**Search over strain along [1-100] under uniaxial stress for a target volume per atom of SiGe (P3m1)**

This search looks for the strain along [1-100] under uniaxial stress that gives SiGe (P3m1) a volume per atom of 20.70 Å³, within 0.01 Å³. All runs use LDA in VASP 6.6.1. The choice is limited to -1, -0.5, 0, +0.5 and +1 %. Runs at other settings are not possible.

The search starts at 0 %, which gives 20.83 Å³. The value so far is too high. It is known that stretching a crystal usually gives it more volume. So the next setting is −1 %. It gives 20.70 Å³. The target was 20.70 Å³. This result is within the tolerance. No further runs are needed.